We look for the pressure that brings the mean nearest-neighbour distance of Al2GaInO6 (R3) to 1.9131 Å, allowing a deviation of 0.0010 Å. The runs are PBEsol calculations carried out in VASP 6.6.1. Here the available settings are 0, 2, 4 and 6 GPa, and results exist for no others.

A first calculation at 4 GPa yields 1.9110 Å. As the value we have is too low, we use the fact that pressure usually brings the atoms closer together to decide where to go next. This points to 0 GPa, for which the calculation gives 1.9217 Å.

The target now lies between the results at 0 GPa and 4 GPa, so the next run is at 2 GPa, between the two. It gives 1.9163 Å. The search therefore stops without success. The results for 2 GPa and 4 GPa, two neighbouring settings, enclose 1.9131 Å, but neither is within the tolerance. We report 4 GPa as the closest, with 1.9110 Å, and note that a straight line between the two results reaches the target at about 3.2 GPa.